Among 10 crystals of space group P-6m2 that contain hafnium, a crystal with an elastic constant C44 of 46 GPa ± 5 GPa is sought. Candidates are calculated one by one with PBEsol in VASP 6.6.1.

Values of the formation energy from earlier calculations are given for each candidate in the table below.

| candidate | formation energy (eV/atom) |
|---|---|
| HfVN2 | -1.458 |
| Zr3Hf | -0.001 |
| YZrHf2 | 0.079 |
| HfW5N6 | -0.373 |
| ZrHf3N4 | -1.945 |
| KHfPBr2 | -1.209 |
| HfTaAlC | -0.679 |
| ZrHf5 | 0.015 |
| ZrHfC2 | -0.813 |
| Zr2HfNbN4 | -1.772 |

Trend for crystals of space group P-6m2 that contain hafnium from earlier results: higher formation energy, mostly lower elastic constant C44. The search follows this trend.

1. First, ZrHf3N4 is calculated, giving 144 GPa.
2. This is too high, so a crystal with a higher formation energy is next: HfTaAlC, with a formation energy of -0.679 eV/atom. It gives 134 GPa.
3. The value is above the target. The next candidate, YZrHf2, has a higher formation energy (0.079 eV/atom) and gives 43 GPa.

This crystal satisfies the tolerance for the target value 46 GPa, which ends the search after three runs.